**A crystal with a given effective electron mass among crystals of space group R3**

The aim is to find, among 12 crystals of space group R3, one with an effective electron mass of 0.37 mₑ ± 0.01 mₑ. Candidates are calculated one by one with PBE in GPAW. The geometries used here come from a prior PBEsol relaxation.

For each candidate, the minimum direct gap from earlier calculations is shown in the table.

```
candidate,minimum direct gap (eV)
MgZnGe2O6,3.2
MgZnSi2O6,4.8
LuAl2GaO6,4.1
Al2GaInS6,1.8
LiAlSn2O6,2.8
ScAlGa2Se6,0.9
HfZn2SnO6,2.8
AlGa3S6,1.3
ScGa2InO6,3.0
AlGaBi2O6,3.2
AlIn3O6,1.9
MgHf2ZnO6,4.7
```

The choice is guided by earlier results for crystals of space group R3. In these, the effective electron mass is mostly larger where the minimum direct gap is larger.

We start with AlGa3S6, which gives 0.12 mₑ. This is too low. A crystal with a larger minimum direct gap is next: LuAl2GaO6, with 4.1 eV. It gives 0.37 mₑ. This is the crystal sought. The search ends after two runs.